### Finding the strain along [100] under uniaxial stress that gives Ga2InSb2As (Cm) its target volume per atom

The question for Ga2InSb2As (Cm) is at which strain along [100] under uniaxial stress its volume per atom reaches 28.79 Å³, within 0.02 Å³. We answer it with MACE-MPA-0+D3(BJ) calculations in MACE. The choice is restricted to the settings we can actually run, which are 0, +0.8, +1.6 and +2.4 %.

At 0 %, the first result is 28.60 Å³. So far the result is too low. We know that stretching a crystal usually gives it more volume, so that points to +0.8 % as the next setting. It gives 28.71 Å³.

The straight line through the two most recent runs hits the target around +1.38 %. At +1.6 %, the nearest available setting, we get 28.83 Å³. Neither +0.8 % nor +1.6 % gets within the tolerance, although the target of 28.79 Å³ lies between their results. The closer of the two is +1.6 % (28.83 Å³). Drawing a straight line between them, the target would be reached at roughly +1.33 %.